Matching a required band gap within a set of crystals of space group P-4m2

For 10 crystals of space group P-4m2, the band gap is calculated with PBEsol in GPAW, candidate by candidate, until one reaches 0.87 eV within 0.07 eV. The known mean atomic mass of the candidates is as follows.

```
candidate,mean atomic mass (u)
MgZnSe2,62
Cs2Pb2Br3Cl3,103
Si2GeSnO8,31
HfNbO4,56
Y2MnNiPb2,118
GaTlSb2,129
Y2MnFePb2,117
CsKCdSe2,88
Nb2Co2SiGe,67
HfSiGe2,88
```

The choice of candidate follows a trend from earlier results for crystals of space group P-4m2: where the mean atomic mass is higher, the band gap is mostly smaller.

First calculated is Y2MnFePb2. Its band gap comes out as 0.00 eV.

The result is too low, so the next candidate has a lower mean atomic mass: CsKCdSe2, with 88 u. It gives 0.86 eV.

That is within the tolerance, which ends the search with this crystal.